Among 10 crystals of space group Cm, one is sought whose minimum direct gap equals 1.601 eV, to within 0.050 eV. Candidates are calculated one after another with SCAN, using VASP 6.6.1. The crystal structures used in these calculations had previously been relaxed with r2SCAN+D3(BJ).

The table below gives the mean atomic mass, known in advance, for every candidate.

\begin{tabular}{lr}
\hline
candidate & mean atomic mass (u) \\
\hline
ZrHf2Se4S2 & 92 \\
W4Te3Se5 & 126 \\
WMoSe2S2 & 84 \\
Al8Te2Se3S3 & 50 \\
MgSn5O6 & 59 \\
W2MoS6 & 73 \\
ZnCdBr2Cl2 & 68 \\
ZrHf2TiSe6S2 & 86 \\
Sn4Se7S & 88 \\
Bi2Sb2Te5S & 133 \\
\hline
\end{tabular}

Earlier results for crystals of space group Cm show that those with a higher mean atomic mass mostly have a smaller minimum direct gap, and this tendency guides the choice of candidates.

For Bi2Sb2Te5S, the first candidate, the minimum direct gap is found to be 0.205 eV.

The value lies below the target. The next candidate is therefore ZrHf2Se4S2, with a lower mean atomic mass of 92 u, and its calculation yields 1.060 eV.

The last two results, taken along a straight line, suggest a mean atomic mass near 66 u. Among those not yet calculated, ZnCdBr2Cl2 comes closest at 68 u. Its result is 3.907 eV.

The value lies above the target. The next candidate is therefore Sn4Se7S, with a higher mean atomic mass of 88 u, and its calculation yields 1.036 eV.

A straight line through the last two results places the target at a mean atomic mass of about 84 u. Among the remaining candidates, WMoSe2S2 comes nearest, with 84 u, and gives 1.610 eV.

With this value the search is complete, as this crystal meets the requirement.